Using LDA in ABINIT, we calculate the band gap of GaAl3N4 (Pm) at several values of the biaxial strain in the (001) plane until it reaches 3.38 eV, within 0.02 eV. Before these calculations, the structures were relaxed with PBEsol, which is not the method used for the values themselves. Calculations are available only at 0, +0.75, +1.5 and +2.25 %, so the answer has to be chosen from among these settings.

We begin at 0 % and obtain 3.58 eV. We started at one end of the available settings, and the value there is too high. Only the settings on the opposite side can help, so the next run uses +1.5 % and yields 3.37 eV.

The result agrees with 3.38 eV to within the tolerance, and no further runs are needed. By interpolation between the runs, the exact target of 3.38 eV corresponds to about +1.429 %.